We want the thickness of a hydrogen-capped film with (100) faces at which Si3Sn (Pmn2_1) has a band gap of 1.186 eV, to within 0.050 eV. The runs below use r2SCAN in GPAW. Keep in mind that the calculations are available at 4, 6, 8.1 and 10.1 Å and at no other settings.

Run 1 is at 6 Å and yields 1.641 eV.

That is too high, and a single run does not tell us which way to move. A second run at 8.1 Å gives 1.363 eV.

The direction was right, but the step was too short. The next run, further on at 10.1 Å, gives 1.207 eV.

This is acceptably close to the target of 1.186 eV, so the search is complete.